**Control of the minimum direct gap of AlInCdO4 (R3m) by the pressure**

Calculations with PBE in CP2K locate the pressure at which the minimum direct gap of AlInCdO4 (R3m) comes to 1.03 eV, accepting a deviation of 0.01 eV. We compute this quantity only at 0, 5, 10 and 15 GPa.

At 5 GPa, the calculation yields 1.10 eV. A second run at 10 GPa gives 1.17 eV. It is needed because the first value is too high and one run does not show which way to move. From a linear estimate, the target lies at about 0.0 GPa. The nearest setting we can use is 0 GPa, and it yields 1.03 eV. With this value inside the tolerance around the target of 1.03 eV, the search concludes.